We seek the biaxial strain in the (110) plane for which the calculated volume per atom of PbF2 (fluorite) equals 17.037 Å³ within 0.020 Å³. All runs use PBEsol in Quantum ESPRESSO. For this question, the available settings are -1.6, -0.8, 0, +0.8 and +1.6 % only.

At -0.8 %, the starting point, the result is 16.920 Å³.

Result so far: too low. Physical basis for the next step: stretching a crystal usually gives it more volume. Next setting: +0.8 %, giving 17.160 Å³.

A straight line through the last two runs reaches the target at about -0.02 %. The nearest available setting is 0 %, which gives 17.040 Å³.

This is within the tolerance, so the search ends.